The biaxial strain in the (110) plane at which the band gap of Al2BAs3 (I-4m2) reaches 0.64 eV, within 0.01 eV, was determined by calculations with PBEsol in GPAW. Calculations are restricted to the settings -1.5, -1, -0.5 and 0 %, and no others can be run.

The first run, at 0 %, gave 0.69 eV.

Since the first run already used an extreme setting and its value came out too high, the search could only continue in one direction. The next run was made at -0.5 %, which gave 0.64 eV. The target of 0.64 eV is met within the tolerance, so no further runs were needed.